PBEsol calculations in VASP are used to find the strain along [0001] under uniaxial stress at which LuSc2AlO6 (P-6m2) has a mean nearest-neighbour distance of 1.9958 Å, to within 0.0010 Å. Only the settings -3, -1.5, 0, +1.5 and +3 % are open for runs.

The first run, at +3 %, gives 2.0167 Å.

The value so far is too high. Since stretching a crystal usually moves its atoms apart, the next setting is +1.5 %, which gives 2.0114 Å.

The last two points put the target near -2.9 % on a straight line. Run at -3 %, the nearest available, gives 1.9953 Å.

That is near enough to 1.9958 Å, so the search ends after three runs.